Finding the pressure that gives TiSi2 (Fddd) the wanted lattice parameter c

For TiSi2 (Fddd), I'm looking for the pressure that gives a lattice parameter c of 8.61 Å ± 0.01 Å, using MACE-MPA-0 in MACE. Calculations were possible at 0, 2, 4 and 6 GPa, and at no other settings.

The first calculation, at 2 GPa, gives 8.58 Å. Pressure usually shortens the lattice parameters. Given that the value is too low, 0 GPa is the sensible next setting, and it gives 8.61 Å. Good enough. The search ends here, after two runs in total.